For Mg2SiO4 (spinel), we want the biaxial strain in the (001) plane that gives an isotopically pure lattice thermal conductivity at 300 K of 27.93 W/(m K) within 0.90 W/(m K). Calculations with PET-MAD-S 1.6 in UPET settle this. Runs are possible only at the following settings: -1.6, -0.8, 0, +0.8 and +1.6 %.

The search begins with a run at 0 %, which gives 30.68 W/(m K).

We are above the target and cannot yet tell which way to move, so we run at +1.6 %. The result is 22.26 W/(m K).

From the last two runs, a linear estimate places the target at about +0.52 %. At +0.8 %, the nearest available setting, we obtain 26.09 W/(m K).

The search stops without a setting that hits 27.93 W/(m K) within the tolerance. The results for the neighbouring settings 0 % and +0.8 % bracket the target, and +0.8 % is the closer of the two, at 26.09 W/(m K). A linear estimate places the target at roughly +0.48 %.

The runs described above are listed here in the sequence in which they were done.

```
strain (%),"lattice thermal conductivity at 300 K, single isotopes (W/(m K))"
0,30.68
1.6,22.26
0.8,26.09
```